Calculations with rigid-ion Morse in LAMMPS 22 Jul 2025 serve to find the pressure at which the density of Ba2ZrTiO6 (P4/mmm) equals 6.43 g/cm³ within 0.02 g/cm³. Calculations are available only at 0, 2.5, 5 and 10 GPa.

At 0 GPa, the first run yields 6.11 g/cm³.

The value so far is too low. Since pressure raises the density, the next setting is 5 GPa, which gives 6.28 g/cm³.

Drawn through the last two runs, a straight line meets the target at about 9.4 GPa. The next run is at 10 GPa, the nearest setting, and gives 6.43 g/cm³.

This lies within the tolerance, and the search ends after three runs.